For Ti3TaSi4 (Pmmm), we look for the biaxial strain in the (001) plane that gives a density of 5.933 g/cm³ (within 0.007 g/cm³). Calculations with PBE in GPAW will tell us. Runs are possible at -0.8, 0, +0.8 and +1.6 %, and at no other setting.

We start at 0 %. The result is 6.031 g/cm³. So far the value is too high. Since stretching a crystal usually lowers its density, the search moves to +1.6 %. That run gives 5.935 g/cm³. This is close enough to the target of 5.933 g/cm³. We stop here.